This search sought the biaxial strain in its plane giving NbSe2 (single layer) a mean nearest-neighbour distance of 2.6264 Å, within 0.0020 Å. All runs used r2SCAN with VASP 6.6.1. Runs were possible only at -2.4, -1.2, 0, +1.2 and +2.4 %.

Run 1 was made at 0 % and gave 2.6059 Å.

The value so far was too low. Since stretching a crystal usually moves its atoms apart, the next run used +1.2 %, which gave 2.6165 Å.

A straight line through the last two runs reached the target at about +2.3 %. The nearest available setting, +2.4 %, gave 2.6276 Å.

This was close enough to 2.6264 Å to end the search. In total it took three runs.